# Search among crystals that contain indium for a target band gap

Which of 14 crystals that contain indium has a band gap of 0.371 eV, within 0.050 eV? The search answers this by calculating one candidate at a time with PBE+D3(BJ) in VASP 6.6.1. These calculations start from structures relaxed with PBEsol.

Each candidate appears below with its known mean atomic mass.

| candidate | structure | mean atomic mass (u) |
|---|---|---|
| GaIn3SbN3 | Pmm2 | 72.25 |
| GaIn3SbAs3 | Pmm2 | 95.09 |
| GaInCdO4 | R3m | 51.56 |
| Ga3InP4 | Cm | 55.99 |
| Al2In4Sb3P3 | Cm | 80.95 |
| In3B5As8 | Pm | 62.37 |
| LiInAg6S4 | I222 | 74.77 |
| Al3GaInAs5 | Imm2 | 64.01 |
| GaInAsP | Pmm2 | 72.61 |
| AlIn2Sb2P | Cm | 88.52 |
| GaIn3SbP3 | Pmm2 | 78.61 |
| Al2GaInN4 | Aem2 | 36.82 |
| InCuO | P-42m | 64.79 |
| AlIn3P4 | Cm | 61.92 |

Among crystals that contain indium, a higher mean atomic mass mostly goes with a smaller band gap. The search uses this to pick candidates.

The first candidate is GaIn3SbAs3. Its band gap comes out as 0.000 eV.

The target is higher than this. A lower mean atomic mass is needed. AlIn2Sb2P, with 88.52 u, yields 0.348 eV.

The result for AlIn2Sb2P is 0.348 eV. This meets the target.